Among 9 crystals that contain antimony, a crystal is sought whose effective electron mass lies within 0.020 mₑ of 0.087 mₑ. The effective electron mass is obtained candidate by candidate from PBE calculations in the unnamed code.

The table below records the band gap of the candidates, taken from earlier calculations.

```
candidate      structure  band gap (eV)
Al3InSb2P2           R3m           0.37
B6Sb                R-3m           2.00
Al3Ga3Sb2As4          Cm           0.46
Al4SbAsP2            R3m           0.41
Au2BiSbSe4            Cc           0.80
Al4SbAs2P           Amm2           0.71
Na3SbSe3S            R3m           1.11
Al3In3SbAs3P2       P31m           0.61
AlGaSb4N6             Cm           1.15
```

Within crystals that contain antimony, earlier results suggest that the effective electron mass is mostly larger where the band gap is larger. The candidates are chosen with this in mind.

1. The search started from Na3SbSe3S, for which the calculated effective electron mass is 0.635 mₑ.
2. The last result is too high, so a crystal with a smaller band gap was taken next: Al4SbAsP2, with a band gap of 0.41 eV. It gave 0.344 mₑ.
3. Since the value exceeds the target, the next candidate was chosen with a smaller band gap. This is Al3InSb2P2, at 0.37 eV, and the result was 0.093 mₑ.

This crystal meets the requirement, and the search is accordingly closed.